We want to find the biaxial strain in the (100) plane at which Al2Cu2TeS3 (C2) has a band gap of 2.34 eV, allowing a tolerance of 0.01 eV. The calculations use HSE06 in VASP 6.6.1. Structural relaxation had been done separately, with r2SCAN, prior to the calculations reported here. We were able to run the calculations at 0, +0.75, +1.5 and +2.25 %, and at no other settings.

At 0 %, the starting point, the result is 2.40 eV. The starting setting was at one end of the range, and the value it produced is too high. This leaves only settings on one side to try. We therefore continue with +0.75 %, which yields 2.36 eV. Going further in the same direction, to +1.5 %, gives 2.33 eV. This is within the tolerance, and the search ends with three runs in total.